Adjustment of thickness of a film with (11-20) faces to set the band gap of ZnBeO2 (P3m1)

The thickness of a film with (11-20) faces at which ZnBeO2 (P3m1) has a band gap of 4.366 eV (tolerance 0.008 eV) is determined from a series of HSE06@PBE calculations with GPAW 26.7.0. The calculations used structures previously relaxed with PBE. Calculations are available only at 4.5, 5.9, 7.4 and 8.9 Å.

The first run, at 8.9 Å, gives 4.191 eV.

The value from the first run, taken at the outermost setting, was too low. This left one side of the range open, and 7.4 Å was tried next, with the result 4.242 eV.

The target has not yet been reached in this direction. At 4.5 Å, further on, the value is 4.361 eV.

This meets the target within the tolerance. No further runs were made.